Searching crystals that contain cadmium for a given mean nearest-neighbour distance

Which of these 12 crystals that contain cadmium has a mean nearest-neighbour distance of 2.4667 Å, within 0.0300 Å? Each candidate is calculated in turn, with PBEsol in VASP 6.6.1.

The mean atomic mass is known for all of them. It is listed below.

| candidate | mean atomic mass (u) |
|---|---|
| Mg5CdO6 (C2/m) | 27.5 |
| Mg3CdTe4 (Pm) | 87.0 |
| Cd2Hg2SeS3 (P3m1) | 100.1 |
| Be5CdTe6 (P31m) | 76.9 |
| Cd5Se3S2 (C2/m) | 86.3 |
| MgCd4HgS6 (Cm) | 72.2 |
| Ca3CdO4 (Pm-3m) | 37.1 |
| ZnCdC2O6 (R-3) | 29.8 |
| ScCdSbS4 (I-4) | 58.2 |
| MgCd2SeS2 (I-4m2) | 65.4 |
| Cd2SnPbP4 (I-4) | 84.3 |
| Al4CdCuO8 (F-43m) | 29.4 |

Earlier data on crystals that contain cadmium help here. Those with a higher mean atomic mass tend to have a larger mean nearest-neighbour distance. So the mean atomic mass points to the next candidate.

1. The first candidate is MgCd4HgS6. Its mean nearest-neighbour distance comes out at 2.5009 Å.
2. Too high. Next comes a crystal with a lower mean atomic mass, MgCd2SeS2 (65.4 u). Result: 2.5095 Å.
3. For MgCd2SeS2 the value went the wrong way. The rule of thumb failed here. The mean atomic mass is not the only factor. The search continues. Since the result is too high, the next candidate has a lower mean atomic mass. This is ScCdSbS4, with 58.2 u. Its result: 2.4804 Å.

This is the crystal that was sought.